### Search among crystals of two elements for a target minimum direct gap

Which of 11 crystals of two elements has a minimum direct gap of 7.85 eV, within 0.20 eV? Candidates are calculated one after another with HSEsol in VASP 6.6.1. All structures had been relaxed with PBEsol before the values were calculated.

Known values of the mean atomic mass for all candidates are as follows.

| candidate | mean atomic mass (u) |
|---|---|
| TiO2 (P4_2/mnm) | 27 |
| SiSn (Imm2) | 73 |
| TiO2 (C2/m) | 27 |
| Y2O3 (P-3m1) | 45 |
| RuS2 (Pa-3) | 55 |
| SiO2 (Ima2) | 20 |
| FeS2 (Pa-3) | 40 |
| AlN (wurtzite) | 20 |
| CO2 (P6_222) | 15 |
| SnO2 (P6_222) | 50 |
| SiO2 (Pbcn) | 20 |

The choice is guided by a trend seen in earlier results for crystals of two elements: as the mean atomic mass rises, the minimum direct gap mostly falls.

For TiO2 (C2/m), the first candidate, the minimum direct gap comes out as 4.47 eV. Since the value is too low, CO2 is calculated next for its lower mean atomic mass of 15 u. The result is 8.55 eV. This is too high, so a crystal with a higher mean atomic mass is taken next: SiO2 (Ima2), with 20 u. It gives 7.72 eV. The search among the crystals ends here, since this one fulfils the condition.